This memo tracks a search on Ba2HfO4 (I4/mmm). The pressure is varied until the minimum optical phonon frequency is 104 cm⁻¹ within 1 cm⁻¹. All runs use PBE in VASP. Runs are possible at 0, 4, 8 and 12 GPa only.

First run, at 0 GPa: 83 cm⁻¹. Run one was made at an extreme setting and came out too low. That leaves settings on one side only. 8 GPa is next, with a result of 99 cm⁻¹. A straight line through the last two runs reaches the target at about 10.5 GPa. The nearest available setting is 12 GPa. It gives 104 cm⁻¹. The result is close enough to 104 cm⁻¹. The search ends here, after three runs.